Finding the strain along [100] under uniaxial stress at which TiAg (P4/nmm) reaches a target transverse strain

The aim is to find the strain along [100] under uniaxial stress at which the transverse strain of TiAg (P4/nmm) equals 0.403 % to within 0.040 %. I use PBEsol calculations carried out with VASP 6.6.1. Calculations were feasible at -1.5, -0.75, +0.75 and +1.5 % and at no other setting.

At +0.75 %, the first calculation yields -0.220 %. At this point my result was too low. It is known that a crystal that is stretched in one direction usually shrinks across it, so the next setting I chose was -0.75 %, and it yielded 0.206 %. From a linear estimate based on the last two runs, I expect the target near -1.44 %. I run the closest available setting, -1.5 %, and obtain 0.427 %. This is close enough to 0.403 % to meet the tolerance, and I stopped there.

The table below lists all runs described above, in the order in which I performed them.

```
strain (%),transverse strain (%)
0.75,-0.220
-0.75,0.206
-1.5,0.427
```